We want to find the strain along [001] under uniaxial stress at which GeO2 (rutile) has a band gap of 1.82 eV, within 0.02 eV. To find it, we use calculations with LDA, carried out in CP2K 2026.2. Calculations are available only at the following settings: -1.5, -0.75, 0, +0.75 and +1.5 %.

Our starting point is −1.5 %, which gives 2.15 eV. Since the first run already sat at one end of the range of settings and its value was too high, the remaining candidates all lie on one side of it. Of these, −0.75 % comes next, and it gives 2.06 eV.

If we draw a straight line through the last two results, it meets the target near +1.25 %. We run at +1.5 %, the closest setting available, and obtain 1.82 eV. So the answer is +1.5 %, where the value is 1.82 eV. The search needed three runs.

The runs described above are set out in the next table, in the same order in which they were carried out.

| strain (%) | band gap (eV) |
|---|---|
| −1.5 | 2.15 |
| −0.75 | 2.06 |
| 1.5 | 1.82 |